A search among crystals of four elements for a crystal with a given bulk modulus

Which of 15 crystals of four elements has a bulk modulus of 64.5 GPa, within 7.0 GPa? We answer this by calculating one candidate at a time with r2SCAN+rVV10 in VASP. We begin from values obtained in earlier calculations. The volume per atom of each candidate is shown below.

```
candidate,volume per atom (Å³)
HfSnSe2S2 (P2/m),24.397
MgCdHgSe3 (P3m1),27.901
MgCdHgTe3 (P3m1),34.362
SrTi2PbO6 (Fm-3m),12.023
AlGa2SbP2 (P3m1),22.802
BaScO2F (P4/mmm),14.362
AlGaTl2Se4 (I-42m),25.934
YAlGa2N4 (P2/m),10.515
In4AsPN2 (P-42m),20.608
Hf4TeSe6S (P3m1),25.839
Sc2GaInN4 (Cmmm),11.263
Sc2AlInN4 (Cmmm),10.938
ZrHfSeS3 (P3m1),23.232
MgCdSeS (Pmm2),25.401
WSnSe2S2 (P3m1),21.925
```

For crystals of four elements, earlier results indicate that the bulk modulus is mostly lower when the volume per atom is larger. The next candidate is chosen with this in mind. The first calculation, for AlGaTl2Se4, gives 34.8 GPa. Since we are below the target, we move to a smaller volume per atom. AlGa2SbP2, at 22.802 Å³, gives 75.5 GPa. The last two results, on a straight line, point to a volume per atom of roughly 23.648 Å³. Among those left, ZrHfSeS3 is closest (23.232 Å³). Result: 37.9 GPa. At this point the protocol stops. The rule we followed, together with the results collected so far, places the volume per atom of the wanted crystal between 22.802 Å³ and 23.232 Å³. No candidate that remains untried has a volume per atom in that interval. The nearest value we obtained was 75.5 GPa, for AlGa2SbP2.